# Screening of films that contain oxygen for a target electron affinity

The question addressed is which of 15 films that contain oxygen has an electron affinity of 2.329 eV, within 0.100 eV. The electron affinity is calculated one candidate at a time with TPSS in VASP. Prior to these calculations, all structures were relaxed with PBEsol.

Earlier calculations provide the band gap of every candidate, as shown below.

```
candidate       crystal structure                     film  band gap (eV)
ZrO2(100)                P4_2/nmc                    3.6 Å            3.7
HfTiO4(010)              P2_12_12                    7.6 Å            2.7
Mg3ZnO4(110)                    –  12 Å, Zn at the surface            1.5
TiGeO4(001)                P2_1/c                    4.9 Å            2.6
Ti2SeO3(001)                    –   9 Å, Se at the surface            1.7
AlCoO3(0001)                  R-3                   12.9 Å            1.1
BaSrZr2O6(100)              I-42m                    8.7 Å            3.8
Al2O3(11-20)                 R-3c                    9.5 Å            3.5
Zr2SO3(100)                     –   10 Å, S at the surface            1.5
TiSiN2O(010)                   Cc                   11.6 Å            1.9
Mg2ZnO3(10-10)              P-3m1                   10.4 Å            0.2
HfO2(001)                  P2_1/c                   10.3 Å            4.0
HfTiTeO3(001)                   –   7 Å, Te at the surface            0.6
GeSnO4(100)                  Cmmm                   12.9 Å            0.9
Y2HfGeO7(010)                  Cm                    9.3 Å            4.0
```

The selection is guided by a trend seen in earlier results for films that contain oxygen: where the band gap is larger, the electron affinity is mostly smaller. A first calculation was made for HfTiTeO3(001), giving 4.589 eV. That is too high, so the next candidate should have a larger band gap: TiGeO4(001), with a band gap of 2.6 eV. It gives 4.505 eV. Since the result was too high, Y2HfGeO7(010) was chosen next for its larger band gap of 4.0 eV. A value of 1.767 eV was obtained. According to a straight line through the last two results, a band gap of about 3.7 eV is needed. The nearest remaining candidate, ZrO2(100) (3.7 eV), gave 2.367 eV. The target of 2.329 eV is met by this crystal, so the search is ended here.